The aim of this search is to find the biaxial strain in its plane at which the electron affinity of AsP (single layer) reaches 4.162 eV, within 0.005 eV. Each run is a PBEsol calculation in PySCF 2.15.1. No run can be made at settings other than -1.5, -0.75, 0, +0.75 and +1.5 %.

Starting at 0 %, the calculation returns 4.119 eV. This is below the target, and a single run does not show which way to move, so a second run is made at +1.5 %. It gives 4.111 eV. That step was in the wrong direction, so the next run is placed on the opposite side, at −0.75 %. It gives 4.162 eV. With this result inside the tolerance, the workflow stops, having used three runs in total.